### Targeting a specified band gap in CaAl2SnO6 (R32) through control of pressure

The aim is to find the pressure at which the band gap of CaAl2SnO6 (R32) reaches 1.35 eV, within 0.01 eV. This is determined by a series of PBEsol calculations in GPAW. Calculations are available only at the following settings: 0, 5, 10 and 15 GPa.

Starting at 0 GPa, one obtains 1.16 eV. The initial calculation was made at an extreme setting and produced a value below the target. This leaves only settings on one side, and the search proceeds to 5 GPa, for which the result is 1.22 eV. A linear estimate from the last two runs places the target near 15.8 GPa. The closest setting available is 15 GPa, which yields 1.35 eV. The target of 1.35 eV is thereby met within the tolerance, and the search stops here.